**Finding the strain along [111] under uniaxial stress that gives C (diamond) a chosen uniaxial stress**

The question here is at which strain along [111] under uniaxial stress the uniaxial stress of C (diamond) reaches 28.837 GPa, to within 3.000 GPa. We answer it with MS0 calculations in VASP 6.6.1. Keep in mind that the search is limited to the settings -2.4, -1.2, +1.2 and +2.4 %, because runs can only be carried out at these.

At −2.4 %, the starting point, the calculation yields −32.788 GPa. The result so far is too low. Since more stretching needs more tensile stress, the next setting should lie on the side that corrects this, so we ran +1.2 %, which gave 14.715 GPa. Assuming the result changes linearly through the last two runs, the target lies at about +2.3 %. Using the nearest possible setting, +2.4 %, we obtain 28.288 GPa. This meets the target within the tolerance, and the search stops here. All together, three runs were made.